# Target density among crystals of three elements

Among 12 crystals of three elements, a crystal with a density of 11.3 g/cm³, within 0.4 g/cm³, is sought. Each candidate is calculated in turn with PBEsol using VASP. Known values of mean atomic mass for all candidates are given below.

| candidate | mean atomic mass (u) |
|---|---|
| Li3PO4 (Pnma) | 14.47 |
| FeSe3C (R-3c) | 60.95 |
| Co2RhIr (Cm) | 103.25 |
| ZrInAu (half-Heusler) | 134.34 |
| LaNi2Sn2 (I4/mmm) | 98.74 |
| Al8As5P3 (R3m) | 42.71 |
| Hf4C3N (Pm-3m) | 95.50 |
| Zn3HgS4 (P-4m2) | 65.62 |
| Au3Sn2Sb2 (Cm) | 153.12 |
| KCuAs (P6_3/mmc) | 59.19 |
| Sr5As3H (P6_3/mcm) | 73.76 |
| La3ScP4 (Pm-3m) | 73.20 |

Earlier results for crystals of three elements show that a higher mean atomic mass mostly comes with a higher density. This trend guides the choice of candidates.

For La3ScP4, the first candidate, the density comes out as 4.9 g/cm³.

Too low. Moving to a higher mean atomic mass, the next candidate is ZrInAu (134.34 u), with a result of 10.1 g/cm³.

A straight line through the last two results puts the target at a mean atomic mass of about 148.45 u. Of the remaining candidates, Au3Sn2Sb2 comes nearest (153.12 u) and gives 11.0 g/cm³.

This matches the target within the tolerance, so this crystal is the one sought.